# Screening crystals of space group R-3m by minimum direct gap

To find a crystal with a minimum direct gap of 4.75 eV, within 0.10 eV, among 9 crystals of space group R-3m, we calculate the minimum direct gap of the candidates one by one, with PW91 in GPAW 26.7.0.

The table below lists the known mean atomic mass of each candidate.

<table>
<tr><th>candidate</th><th>mean atomic mass (u)</th></tr>
<tr><td>Rb4PdPtF12</td><td>48</td></tr>
<tr><td>KScO2</td><td>29</td></tr>
<tr><td>SrMgS2</td><td>44</td></tr>
<tr><td>RbLuSe2</td><td>105</td></tr>
<tr><td>NaBiS2</td><td>74</td></tr>
<tr><td>NaScO2</td><td>25</td></tr>
<tr><td>CaMgS2</td><td>32</td></tr>
<tr><td>AgBiS2</td><td>95</td></tr>
<tr><td>BaMgS2</td><td>56</td></tr>
</table>

Earlier results for crystals of space group R-3m show that those with a higher mean atomic mass mostly have a smaller minimum direct gap, and this guides the choice. The search begins with AgBiS2, whose minimum direct gap turns out to be 1.18 eV. We are below the target, so we move to a lower mean atomic mass and take NaScO2 (25 u). The result is 4.69 eV. That matches the target of 4.75 eV, so this crystal is the one sought.